A search over the pressure for a chosen elastic constant C12 of BN (zinc blende)

This search aims to find the pressure at which BN (zinc blende) attains an elastic constant C12 of 270 GPa, to within 4 GPa, using PET-OMAD-S calculations in UPET. Only the settings 0, 5, 10 and 20 GPa were available for the calculations, and any answer must be drawn from them.

Starting at 10 GPa, the calculation returns 230 GPa. Since the value is too low and one point gives no direction, we try 20 GPa next, which yields 269 GPa. The result falls within the tolerance, which ends the search after two runs.